# The substitution energy of indium-doped crystals: locating a target value

Exercise: which of 17 indium-doped crystals has a substitution energy of 4.6 eV, within 0.1 eV? The substitution energy is calculated with MACE-MPA-0+D3(BJ) in MACE 0.3.16, one candidate at a time. Start with what is known. Earlier calculations give the following changes in volume per atom for the candidates.

```
candidate   crystal structure                                                               defect  change in volume (%)
Zn4TeSe3                P-43m                                           In-doped, cell of 32 atoms                   1.2
SiGe5N8                    Pm                                           In-doped, cell of 28 atoms                   3.7
MgZnAl4O8               F-43m                                           In-doped, cell of 28 atoms                   4.3
TiZnO3                   C2/m                                           In-doped, cell of 30 atoms                   1.9
MgZnCl4                  C2/m  In-doped, +1.6% biaxial strain in the (100) plane, cell of 36 atoms                   1.8
PtSnS4                   P3m1                                           In-doped, cell of 36 atoms                  -0.9
SiGeO4                 I4_1md                                           In-doped, cell of 36 atoms                   3.1
ZnS               zinc blende                                           In-doped, cell of 32 atoms                   1.4
Mg2GeO4                spinel                                           In-doped, cell of 56 atoms                   1.7
ZrSe2               CdI2 type                                           In-doped, cell of 27 atoms                   1.9
NaCdSb                   Pnma                                           In-doped, cell of 24 atoms                   1.0
HgZnTe2                   R3m                                           In-doped, cell of 28 atoms                   1.6
MgZn3Se2S2               P3m1                                           In-doped, cell of 32 atoms                   0.7
ZnSnTe2                   R3m                                           In-doped, cell of 28 atoms                   1.5
SiGe                     R-3m                                           In-doped, cell of 28 atoms                   2.2
ZnTe              zinc blende                                           In-doped, cell of 32 atoms                   0.5
GaP                      R-3m                                           In-doped, cell of 52 atoms                   0.8
```

Earlier results for indium-doped crystals show that those with a larger change in volume per atom mostly have a higher substitution energy. We use this to choose the next candidate.

1. We start with In-doped HgZnTe2. The result is 0.5 eV.
2. The result lies below the target. So we turn to In-doped MgZnAl4O8, which has a larger change in volume per atom of 4.3 %. Its value is 4.6 eV.

So this is the crystal we wanted. The search took two runs.